Crystals that contain oxygen: selection by maximum zone-centre phonon frequency without LO shift

Among 10 crystals that contain oxygen, a crystal is sought whose maximum zone-centre phonon frequency without LO shift is 900.88 cm⁻¹, within 30.00 cm⁻¹. Each candidate is calculated in turn with PBE, using Quantum ESPRESSO. The table below lists the mean nearest-neighbour distance for each candidate, taken from earlier calculations.

```
candidate    structure  mean nearest-neighbour distance (Å)
AlCuO2            R-3m                               1.8926
ZnBe3O4           Amm2                               1.6696
CuO        zinc blende                               1.9596
TiGeO4            Cmmm                               1.9286
AlCuO2        P6_3/mmc                               1.8938
BaSrO2          P4/mmm                               2.7061
MgH4Cl2O2         C2/m                               1.3722
WMoO6             Amm2                               1.7971
SrCaHf2O6       P4/mmm                               2.2362
WTeO6              R-3                               1.9154
```

The choice is guided by earlier results for crystals that contain oxygen: in these, a larger mean nearest-neighbour distance mostly accompanies a lower maximum zone-centre phonon frequency without LO shift.

The search begins with TiGeO4. Its maximum zone-centre phonon frequency without LO shift is calculated as 773.09 cm⁻¹.

The value lies below the target. The next candidate has a smaller mean nearest-neighbour distance: AlCuO2 (R-3m), at 1.8926 Å, which gives 732.41 cm⁻¹.

With AlCuO2 (R-3m), the value moved the wrong way, despite the guide. The mean nearest-neighbour distance does not account for everything, and further candidates are calculated. Since the result is too low, ZnBe3O4 is chosen next for its smaller mean nearest-neighbour distance of 1.6696 Å. The result is 890.91 cm⁻¹.

The crystal therefore meets the requirement, and the search stops after three runs.